# A search over biaxial strain in its plane for a target minimum direct gap of Ge2PBr (single layer)

We want to find the biaxial strain in its plane at which the minimum direct gap of Ge2PBr (single layer) reaches 1.80 eV, within 0.01 eV. To answer this, we run calculations with HSE06 in VASP. The crystal structures come from an earlier relaxation with PBE. The calculations are possible at -2.4, -1.2, 0, +1.2 and +2.4 % and at no other setting.

We start at 0 % and obtain 1.84 eV. We are above the target but cannot yet tell which way to go, so we run at +1.2 % as well. This gives 1.80 eV. The result falls within the tolerance, so no further run is needed.